**Matching a desired formation energy among crystals of 5 elements**

The task is to pick out, among 13 crystals of 5 elements, one with a formation energy of -2.0131 eV/atom, within 0.0900 eV/atom. Each candidate is calculated in turn with PBEsol in the unnamed code. What earlier calculations tell us about the volume per atom of the candidates is summarised in this table.

| candidate | volume per atom (Å³) |
|---|---|
| Y3ScIn4B4N12 (P3m1) | 12.4 |
| AlGa3SbAsP2 (Aem2) | 22.7 |
| Ga4Cu2P2Se3S (C2) | 20.5 |
| YBiSbBrO4 (I4/mmm) | 16.4 |
| AlGaIn2As2P2 (Fmm2) | 24.0 |
| Ba4ZrHfPb2O12 (I4/mmm) | 15.0 |
| Cs4NaLiCo2F12 (R3m) | 16.2 |
| CoNiIrRuSi8 (P2/m) | 13.9 |
| AlGa4SbAsP3 (Cm) | 22.2 |
| BeCu2GeTe2Se2 (C2) | 22.4 |
| KNaAlGaTe4 (I222) | 29.5 |
| BaSrHfTiO6 (Pmm2) | 13.2 |
| Ba2Fe2Se2OF2 (I4/mmm) | 18.3 |

Past results for crystals of 5 elements suggest that a larger volume per atom mostly comes with a higher formation energy. The search leans on that tendency when picking candidates.

To start with, AlGaIn2As2P2 is calculated and gives -0.2957 eV/atom. Since the value is above the target, the search moves to a crystal with a smaller volume per atom, namely Cs4NaLiCo2F12 (16.2 Å³), which gives -2.4470 eV/atom. A straight line through the last two results puts the target at a volume per atom of about 17.8 Å³. Of the crystals left, Ba2Fe2Se2OF2 comes closest with 18.3 Å³, and it gives -1.9859 eV/atom. That falls inside the tolerance, so this is the crystal the search set out to find.